Runs with PET-OMAD-S in UPET 0.3.1 determine at which biaxial strain in the (001) plane the volume per atom of SiPb2Se4 (P2_1/c) comes to 27.512 Å³, within 0.050 Å³. Runs can be made at -1.5, -0.75, 0, +0.75 and +1.5 % and at no other settings.

At 0 %, the first run yields 27.743 Å³. Because stretching a crystal usually gives it more volume, a value that is too high points to the next setting, -1.5 %. It gives 27.264 Å³. Fitting a straight line to the last two runs puts the target near -0.72 %. At -0.75 %, the nearest available setting, the result is 27.503 Å³. This lies within the tolerance, and the search is complete.